The target is a density of 3.292 g/cm³ for NaBr (rock salt), with an accepted deviation of 0.050 g/cm³. The required share of Br replaced by Cl is found from a series of PBEsol calculations in VASP 6.6.1. The available settings are limited to 0, 25, 50, 75 and 100 %, and no runs are possible at other values.

At 100 %, a value of 2.217 g/cm³ is obtained in the first run.

With the first run made at a limit of the range and its value too low, settings on only one side are left for consideration. 50 % is selected next. The result is 2.796 g/cm³.

The last two runs are joined by a straight line, which meets the target at roughly 7 %. A run at 0 %, the nearest available setting, yields 3.302 g/cm³.

The target is thereby met within the tolerance, so no further runs are made.